Which of 13 crystals that contain magnesium has an effective electron mass of 0.354 mₑ, to within 0.010 mₑ? To answer this, the effective electron mass is calculated for one candidate at a time, with PBE in FLEUR. Each candidate's band gap, known from earlier work of this kind, is given in the table that follows.

| candidate | structure | band gap (eV) |
|---|---|---|
| Mg2HfTiO6 | Fm-3m | 1.2 |
| MgGeN2 | R-3m | 2.3 |
| MgF2 | rutile | 6.9 |
| MgCdPCl | Pmm2 | 1.5 |
| MgZn3O4 | Pm | 1.3 |
| Mg6HgS7 | R-3m | 0.9 |
| MgSiP2 | I-42d | 1.4 |
| Mg4ZnO5 | I4/m | 3.1 |
| CsMgCl3 | P6_3/mmc | 5.1 |
| MgZn2CdS4 | P3m1 | 1.6 |
| MgZnF4 | Cmmm | 4.9 |
| MgCl2 | rutile | 4.5 |
| RbKMg2F6 | Fm-3m | 6.9 |

The choice is guided by earlier results for crystals that contain magnesium, in which those with a larger band gap mostly have a larger effective electron mass as well.

The first candidate is RbKMg2F6, whose effective electron mass comes out as 0.496 mₑ.

Since the value exceeds the target, the next candidate should have a smaller band gap. This is MgZnF4, at 4.9 eV, which yields 0.511 mₑ.

With MgZnF4 the value moved in the wrong direction, which shows that band gap does not decide everything. The search continues. As the result lies above the target, the next choice is MgGeN2, with a smaller band gap of 2.3 eV. It gives 0.393 mₑ.

From the last two results, a straight line suggests a band gap of about 1.4 eV. The remaining candidate closest to this is MgSiP2 (1.4 eV), giving 0.357 mₑ.

That matches the target, 0.354 mₑ, and the search ends here.